Finding the biaxial strain in the (100) plane that gives SiGeAs2O (Cc) a target minimum direct gap

We want the minimum direct gap of SiGeAs2O (Cc) to come to 0.92 eV, give or take 0.01 eV, and we look for the biaxial strain in the (100) plane that does this. Each run is an LDA calculation in VASP. Before these calculations, the structures had been relaxed with PBEsol, which is not the method used for the values here. The available settings are -3.6, -2.4, -1.2 and 0 %, and no others can be used for a run.

We start at -3.6 % and obtain 0.75 eV. With the first run at one end of the range giving too low a value, the search can only continue toward the other end. The next step is -2.4 %, which yields 0.81 eV. From the last two runs, a straight line suggests -0.2 %. We take the nearest available setting, 0 %, and obtain 0.92 eV. This is close enough to 0.92 eV, so the search is complete after three runs.